### A crystal with a chosen mean nearest-neighbour distance among crystals that contain copper

Using r2SCAN in the unnamed code, the mean nearest-neighbour distance was calculated for one candidate at a time, to find which of 14 crystals that contain copper reaches 2.4435 Å, within 0.0300 Å. The table below gives the mean atomic mass of each candidate, which is known beforehand.

```json
[
  {"candidate": "AlGaCuAgTe4", "structure": "I-4", "mean atomic mass (u)": 97.3},
  {"candidate": "CoCu2Ag", "structure": "P3m1", "mean atomic mass (u)": 73.5},
  {"candidate": "Cu3Sb", "structure": "Pmmn", "mean atomic mass (u)": 78.1},
  {"candidate": "Al2Cu2S3O", "structure": "Pm", "mean atomic mass (u)": 36.7},
  {"candidate": "Cu2ZnSnSe4", "structure": "I-42m", "mean atomic mass (u)": 78.4},
  {"candidate": "Cu3Sn", "structure": "I4/mmm", "mean atomic mass (u)": 77.3},
  {"candidate": "Ti2Al9Ni2Cu2", "structure": "P3m1", "mean atomic mass (u)": 38.9},
  {"candidate": "NiCuPd2Sn4", "structure": "C2/m", "mean atomic mass (u)": 101.2},
  {"candidate": "InCuAg2", "structure": "P-6m2", "mean atomic mass (u)": 98.5},
  {"candidate": "CuPN2", "structure": "I-42d", "mean atomic mass (u)": 30.6},
  {"candidate": "CuAuPd2Sn", "structure": "P3m1", "mean atomic mass (u)": 118.4},
  {"candidate": "Ti2CoCu", "structure": "P2_1/m", "mean atomic mass (u)": 54.6},
  {"candidate": "CaCu2Sn2", "structure": "P4/nmm", "mean atomic mass (u)": 80.9},
  {"candidate": "CaCu2Sn2", "structure": "C2/m", "mean atomic mass (u)": 80.9}
]
```

For crystals that contain copper, previous calculations suggest a simple rule: where the mean atomic mass is higher, the mean nearest-neighbour distance is mostly larger. The next candidate is picked accordingly.

1. Starting with AlGaCuAgTe4, the calculated mean nearest-neighbour distance is 2.6150 Å.
2. The result lies above the target. We therefore moved to a lower mean atomic mass and tried CaCu2Sn2 (P4/nmm) (80.9 u), which gives 2.7314 Å.
3. With CaCu2Sn2 (P4/nmm) the value went the wrong way, contrary to the rule of thumb. Clearly the mean atomic mass does not decide everything, and the search goes on. Since the value is too high, the next candidate should have a lower mean atomic mass. That is Ti2CoCu, at 54.6 u, and it yields 2.4309 Å.

This crystal meets the target of 2.4435 Å and is the one we wanted. The search took three runs.